### Biaxial strain in the (001) plane and the in-plane stress of Au2Pb (cubic Laves)

The task is to find the biaxial strain in the (001) plane that brings the in-plane stress of Au2Pb (cubic Laves) to -1.9 GPa. A deviation of up to 0.2 GPa is accepted. We use EAM in LAMMPS. The available settings are -2, -1, +1 and +2 %. No others can be used.

The first run, at +1 %, gives 0.9 GPa.

The current result is too high. Because more stretching needs more tensile stress, the search turned to -1 %, which gave -1.0 GPa.

A straight line through the last two runs reaches the target at about -1.9 %. The nearest available setting is -2 %. It gives -2.0 GPa.

This matches the target within the tolerance, so the search ends after three runs.